Data on ZrAlCu (Imma): share of Zr replaced by Hf and the resulting lattice parameter b

Runs with SevenNet-0 in SevenNet are used to find the share of Zr replaced by Hf at which ZrAlCu (Imma) has a lattice parameter b of 5.2553 Å, to within 0.0008 Å. Calculations are available only at the following settings: 0, 8.33, 12.5 and 25 %.

At 8.33 %, the first run yields 5.2656 Å. That exceeds the target, but one point alone does not indicate which way to go. A second run at 25 % gives 5.2552 Å. As this falls within the tolerance, the search is complete.